# Finding the right shear strain between [110] and [001] for a chosen band gap in Si9Pb (I-4)

At which shear strain between [110] and [001] does the band gap of Si9Pb (I-4) reach 0.532 eV, give or take 0.030 eV? Calculations with r2SCAN in GPAW can answer that. The choice is limited to the settings that can actually be calculated, namely 0, +1.8, +3.6 and +5.4 %.

A first calculation at 0 % yields 0.668 eV. The opening run sat at one end of the range of settings, and its value was too high. With only one direction left to explore, we move to +1.8 %, which produces 0.585 eV. The linear estimate from the last two runs is about +2.9 %. The nearest setting to that is +3.6 %, and the run there gives 0.454 eV. No setting hits the target. The target of 0.532 eV lies between the results for +1.8 % and +3.6 %, two neighbouring settings, yet neither comes within the tolerance. The closest is +1.8 %, at 0.585 eV. A straight line between the two results would reach the target at about +2.5 %.